The target is a minimum direct gap of 1.249 eV, within 0.030 eV, among 11 sheets that contain tellurium. Each candidate is calculated in turn with PBE+D3(BJ), using GPAW 26.7.0.

Each candidate's mean nearest-neighbour distance, taken from earlier calculations, is shown in the following table.

```
candidate	form	mean nearest-neighbour distance (Å)
SnSb2Te2Se2	single layer	2.923
In2TeSe	3 layers	2.747
CdPbTe2	3 layers	2.887
InSb3Te3Se3	2 layers	2.849
PtTe2	parallel, Te over Te	2.686
BiSbTe3	parallel, Te over a deeper Te	3.051
Ga4TeSe2S	2 layers	2.461
SbAsTeSe2	single layer	2.769
BiSbTeSe2	turned 180°, Se over Te	2.898
GaTe	turned 180°, Te over a hollow	2.565
Bi4Te2Se3S	single layer	2.921
```

Within sheets that contain tellurium, earlier results link a larger mean nearest-neighbour distance to a smaller minimum direct gap in most cases, which guides the choice of candidates.

The first candidate is InSb3Te3Se3, with a minimum direct gap of 0.403 eV.

With the result too low, Ga4TeSe2S is chosen for its smaller mean nearest-neighbour distance of 2.461 Å. It returns 1.405 eV.

A straight line through the last two results puts the target at a mean nearest-neighbour distance of about 2.521 Å. Of the remaining candidates, GaTe comes nearest (2.565 Å) and gives 1.243 eV.

After three runs, GaTe is found to meet the target with a result of 1.243 eV.